## Adjusting the biaxial strain in the (10-10) plane to set the minimum direct gap of Al2GaInO6 (R3)

The task here is to find the biaxial strain in the (10-10) plane at which the minimum direct gap of Al2GaInO6 (R3) comes to 3.539 eV, within 0.002 eV. We answer it by calculation with PBEsol in ABINIT. We are restricted to the settings -3.6, -2.4, -1.2 and 0 %, since these are the only ones for which calculations can be run.

The search starts at 0 %, where the calculation gives 3.392 eV.

A value that is too low at the very edge of the range leaves only one side to search. Of the settings on that side, -2.4 % comes next. It gives 3.540 eV.

This is close enough to the target, and no further run is needed.

Between the runs, interpolation puts the point where the value is exactly 3.539 eV at about -2.38 %.